We set out to find which pressure gives NiPtSiGe (Pm) a density of 10.70 g/cm³, within 0.04 g/cm³, by calculating with PET-OMat-S in UPET 0.3.1. The choice is limited, as the calculations can be carried out only at 0, 5, 10 and 15 GPa.

At 0 GPa, the starting point, the result is 10.13 g/cm³. At this point the value is too low. It is well established that pressure raises the density, so 10 GPa is the sensible next step. It gives 10.72 g/cm³. This falls within the tolerance of the target, and the search ends after two runs. If we interpolate between the runs, the setting for exactly 10.70 g/cm³ is about 9.66 GPa.